# Searching crystals of space group R-3m that contain oxygen for a given elastic constant C12

The task is to find, among 9 crystals of space group R-3m that contain oxygen, a crystal whose elastic constant C12 is 154 GPa within 3 GPa. I run MACE-MPA-0 in MACE for one candidate after another. From earlier calculations I already know the formation energy of every candidate:

<table>
<tr><th>candidate</th><th>formation energy (eV/atom)</th></tr>
<tr><td>AuAsO2</td><td>−0.5682</td></tr>
<tr><td>Na2Li2SO</td><td>−1.1494</td></tr>
<tr><td>Hf8B3NO4</td><td>−1.8198</td></tr>
<tr><td>YSb5O12</td><td>−1.8529</td></tr>
<tr><td>Cu3AgO2</td><td>−0.4370</td></tr>
<tr><td>Li7AgO4</td><td>−1.4450</td></tr>
<tr><td>AlGaAg2O4</td><td>−1.7268</td></tr>
<tr><td>Zr2Hf2SnO10</td><td>−3.1606</td></tr>
<tr><td>KBiO2</td><td>−1.4659</td></tr>
</table>

Among crystals of space group R-3m that contain oxygen, earlier results show that a higher formation energy mostly comes with a lower elastic constant C12. So I use the formation energy to decide which candidate to try.

The first candidate is Na2Li2SO, and its elastic constant C12 comes out as 42 GPa.

Since the value is too low, I move to Zr2Hf2SnO10, whose formation energy is lower at −3.1606 eV/atom. The result is 152 GPa.

It matches the target of 154 GPa within the tolerance, so this is the crystal I was looking for.